### BN (Fmm2): setting the minimum direct gap through the choice of biaxial strain in the (010) plane

The aim was a minimum direct gap of 7.343 eV for BN (Fmm2), to within 0.020 eV, by adjusting the biaxial strain in the (010) plane. The calculations used GLLB-SC in GPAW 26.7.0. The crystal structures had been relaxed with rev-vdW-DF2 before these calculations. It should be said that the calculations are restricted to -3.6, -2.4, -1.2 and 0 %.

At 0 %, the calculation gives 7.234 eV. Since the starting point was an extreme setting and the result was too low, the search can only move in one direction. The next candidate is −2.4 %, and it yields 7.444 eV. Linearly, the target would be reached at about −1.2 %. The nearest setting available is −1.2 %, and it yields 7.342 eV. This meets the target within the tolerance. The search is complete after three runs.